Goal: find the biaxial strain in the (001) plane that brings the volume per atom of Si3Ge (Pm) to 19.7 Å³ within 0.1 Å³, using Tersoff calculations in LAMMPS. Only the following settings can be run: -4.5, -3, -1.5 and 0 %.

At 0 % the result is 20.6 Å³. The value so far is too high. Since stretching a crystal usually gives it more volume, I moved to -3 %, which gave 19.7 Å³. This value is acceptable, and I stopped the search.